How the biaxial strain in the (111) plane controls the density of CsRbPtI6 (F-43m)

Our question concerns CsRbPtI6 (F-43m): what biaxial strain in the (111) plane brings its density to 5.292 g/cm³, give or take 0.009 g/cm³? To find out, we run r2SCAN calculations in VASP. Keep in mind that runs are available only at -2.4, -1.6, -0.8 and 0 %, so the answer has to be one of these values.

As a starting point we take 0 %, and the result is 5.169 g/cm³. Our current result is too low, and we know that stretching a crystal usually lowers its density. This tells us which side of the range to search, and the next run, with −1.6 %, gives 5.288 g/cm³. Since the value now falls within the tolerance, no further runs are needed, and the search finishes after two runs.